## Solution sheet: mean nearest-neighbour distance of crystals of two elements

Among 12 crystals of two elements, which one has a mean nearest-neighbour distance of 2.514 Å, within 0.020 Å? Calculations with SCAN+rVV10 in VASP check one candidate at a time. Each candidate's mean atomic mass is known in advance. It is given below.

| candidate | structure | mean atomic mass (u) |
|---|---|---|
| CoCl2 | CdI2 type | 43 |
| SiTe2 | CdI2 type | 94 |
| CoPt | P4/mmm | 127 |
| BeSe | P-3m1 | 44 |
| MoP | WC type | 63 |
| Pt2Rh | I4/mmm | 164 |
| AlCu3 | Fm-3m | 54 |
| HgS | wurtzite | 116 |
| Cu5Ag | P4/mmm | 71 |
| FePt | P4/mmm | 125 |
| AuPt2 | I4/mmm | 196 |
| CS2 | rutile | 25 |

We choose by mean atomic mass. For crystals of two elements, a higher mean atomic mass has mostly gone with a larger mean nearest-neighbour distance.

Start with HgS. The result is 2.546 Å.

The result is above the target. We pick a crystal with a lower mean atomic mass. This is SiTe2, at 94 u. It gives 2.701 Å.

The rule of thumb did not hold for SiTe2. Its result moved away from the target. The mean atomic mass is not all that counts. The search goes on. To bring the result down toward the target, we choose a lower mean atomic mass: MoP with 63 u, giving 2.445 Å.

Linear estimate for the mean atomic mass: about 71 u. Nearest remaining candidate: Cu5Ag, with 71 u. Result: 2.510 Å.

This is the crystal we were looking for.